**Searching crystals that contain scandium for a desired minimum direct gap**

Our target is a minimum direct gap of 5.200 eV, within 0.200 eV, among 13 crystals that contain scandium. Candidates are calculated one at a time with HSE06 in the unnamed plane-wave code. All structures were taken from an earlier relaxation with r2SCAN. Below, the candidates are listed together with their known mean atomic mass.

| candidate | structure | mean atomic mass (u) |
|---|---|---|
| Sc2O3 | R-3c | 27.6 |
| YSc4N5 | I4/mmm | 33.9 |
| Sc2GaN3 | Cmc2_1 | 33.6 |
| ScInCu2O4 | P-3m1 | 43.9 |
| Sc2O3 | Pna2_1 | 27.6 |
| ScInO3 | R32 | 41.6 |
| Sc2AlInO6 | P-6m2 | 32.8 |
| Y2ScAg3O6 | C2/m | 53.5 |
| La2Sc2Ga2InN7 | Imm2 | 51.4 |
| Sc2O3 | R-3 | 27.6 |
| ScInW2O8 | P-3m1 | 54.6 |
| LiScO2 | P6_3/mmc | 21.0 |
| YSc2AlO6 | P-6m2 | 30.2 |

Earlier results for crystals that contain scandium show that those with a higher mean atomic mass mostly have a smaller minimum direct gap, and we use this to guide the choice among them.

We begin with Sc2O3 (R-3c), whose minimum direct gap comes out at 6.178 eV.

Being above the target, this calls for a candidate with a higher mean atomic mass. YSc4N5, at 33.9 u, gives 1.044 eV.

The result falls short of the target, which points to a lower mean atomic mass. We therefore take YSc2AlO6 (30.2 u) and obtain 5.071 eV.

That result lies within the tolerance, which makes this crystal the one sought. The search took three runs in total.